Si2GeO6 (C222): in-plane stress against biaxial strain in the (001) plane

Problem: find the biaxial strain in the (001) plane for which the in-plane stress of Si2GeO6 (C222) equals 0.78 GPa within a tolerance of 0.20 GPa. Calculations use PBEsol in VASP 6.6.1. Consider only -1.6, -0.8, +0.8 and +1.6 %, since runs at any other setting are not possible here.

We begin at -1.6 % and obtain -1.84 GPa. The value so far is too low. Since more stretching needs more tensile stress, the next setting is +0.8 %. It gives 0.92 GPa. The result is within the tolerance of the target value, so no further run is needed. The search took two runs.